One candidate at a time, PET-OMat-S calculations in UPET give the minimum optical phonon frequency of 13 crystals that contain indium, until one reaches 28.7 cm⁻¹ within 3.0 cm⁻¹.

From earlier calculations, the candidates have the following bulk moduli.

<table>
<tr><th>candidate</th><th>structure</th><th>bulk modulus (GPa)</th></tr>
<tr><td>Al3In2As3P2</td><td>R3m</td><td>63</td></tr>
<tr><td>Ga2In2As3N</td><td>Pm</td><td>61</td></tr>
<tr><td>In7As2P3N2</td><td>Imm2</td><td>65</td></tr>
<tr><td>In5SbP4</td><td>I-4m2</td><td>52</td></tr>
<tr><td>ErYInCd</td><td>F-43m</td><td>57</td></tr>
<tr><td>In2Ag3Bi2</td><td>C2/m</td><td>50</td></tr>
<tr><td>Ga2InN3</td><td>I-4m2</td><td>147</td></tr>
<tr><td>Ga4In3Sb7</td><td>R3m</td><td>39</td></tr>
<tr><td>Al2In3Sb2As3</td><td>R3m</td><td>47</td></tr>
<tr><td>InCuSn</td><td>P3m1</td><td>50</td></tr>
<tr><td>AlInCdO4</td><td>R3m</td><td>145</td></tr>
<tr><td>SmInRh2Bi</td><td>I4mm</td><td>66</td></tr>
<tr><td>GaIn2AuSb4</td><td>R3m</td><td>41</td></tr>
</table>

Earlier results for crystals that contain indium show that those with a higher bulk modulus mostly have a higher minimum optical phonon frequency, which guides the choice.

The first candidate is In5SbP4, with a minimum optical phonon frequency of 37.4 cm⁻¹. Since the value exceeds the target, GaIn2AuSb4 follows, with a lower bulk modulus (41 GPa) and a result of 21.0 cm⁻¹. A straight line through the last two points meets the target at a bulk modulus of about 46 GPa, so Al2In3Sb2As3 (47 GPa) is next. It gives 28.4 cm⁻¹. The result meets the target of 28.7 cm⁻¹ within tolerance, and the search ends with this crystal after three runs.